## Finding the strain along [001] under uniaxial stress that gives RuO2 (rutile) a target uniaxial stress

Goal: a uniaxial stress of 2.288 GPa (tolerance 0.400 GPa) for RuO2 (rutile), by adjusting the strain along [001] under uniaxial stress. Method: PBEsol in the unnamed code. Calculations can be carried out at -1, -0.5, +0.5 and +1 % and at no other setting.

The first run, at −0.5 %, gave −2.033 GPa.

At this point the result is too low. I know that more stretching needs more tensile stress, so the next setting to try is +0.5 %. It gave 2.080 GPa. The result lies within the tolerance of the target, so no further runs are needed.